At which biaxial strain in the (0001) plane does the density of Al3Pt2 (P-3m1) come to 9.32 g/cm³, within 0.03 g/cm³? Calculations with MACE-MPA-0 in MACE answer this. Only the settings -3, -1.5, 0, +1.5 and +3 % can be used for the calculations.

At +1.5 %, the first calculation gives 9.51 g/cm³.

With the result too high, the choice of the next setting follows from the fact that stretching a crystal usually lowers its density. Running +3 % gives 9.32 g/cm³.

That is within the accepted range of the target, so the search finishes here.